Matching a target maximum zone-centre phonon frequency without LO shift among crystals of four elements

Which of 14 crystals of four elements has a maximum zone-centre phonon frequency without LO shift of 948.84 cm⁻¹, within 30.00 cm⁻¹? The maximum zone-centre phonon frequency without LO shift is calculated for one candidate at a time with PET-OMat-S in UPET 0.3.1.

The candidates and their mean nearest-neighbour distances from earlier calculations are listed in the table.

\begin{tabular}{lrr}
\hline
candidate & structure & mean nearest-neighbour distance (Å) \\
\hline
B3SbAsN & P3m1 & 1.88 \\
Cs4AuRhC4 & P-3m1 & 2.26 \\
Mg2InCuS4 & I-42m & 2.39 \\
Sc2GaIn2N5 & R3m & 2.25 \\
ScTaPb2O6 & P4/mmm & 2.16 \\
YScInN3 & Imm2 & 2.31 \\
Ti3Ta3Si2C4 & P3m1 & 2.24 \\
NaLiBi2Se4 & P4mm & 2.74 \\
In4BiSb2P & Pmm2 & 2.79 \\
Sc3AlInN5 & Imm2 & 2.19 \\
YScMn2O6 & P-3m1 & 2.00 \\
Al4SbAs2P & Pmm2 & 2.49 \\
SrHfSb2S2 & P4mm & 2.76 \\
HfTi2V2N5 & R-3m & 2.12 \\
\hline
\end{tabular}

Among crystals of four elements, those with a larger mean nearest-neighbour distance mostly have a lower maximum zone-centre phonon frequency without LO shift. Earlier results show this. The search uses it. The search starts with NaLiBi2Se4, whose maximum zone-centre phonon frequency without LO shift is 235.14 cm⁻¹. That is too low. The next candidate has a smaller mean nearest-neighbour distance. It is Ti3Ta3Si2C4, at 2.24 Å, and it gives 653.78 cm⁻¹. A linear estimate from the last two results gives a mean nearest-neighbour distance of about 1.89 Å. The nearest remaining candidate is B3SbAsN, with 1.88 Å. Its result is 943.08 cm⁻¹. With 943.08 cm⁻¹, B3SbAsN meets the target of 948.84 cm⁻¹.